Finding the biaxial strain in the (0001) plane that sets the volume per atom of LaRu3Si2 (P6/mmm)

Which biaxial strain in the (0001) plane brings the volume per atom of LaRu3Si2 (P6/mmm) to 16.197 Å³ within 0.020 Å³? Runs with PBEsol in VASP answer this. We can only run the calculations at -2.4, -1.6, -0.8 and 0 %.

Starting at 0 % yields 16.329 Å³.

The current value is too high, and stretching a crystal usually gives it more volume. We therefore try -1.6 % and get 16.090 Å³.

A linear estimate from the last two runs points to about -0.88 %. We run the nearest setting, -0.8 %, and get 16.205 Å³.

The value is close enough. The search ends after three runs.

Below is the full list of runs, in the order they were made.

| strain (%) | volume per atom (Å³) |
|---|---|
| 0 | 16.329 |
| -1.6 | 16.090 |
| -0.8 | 16.205 |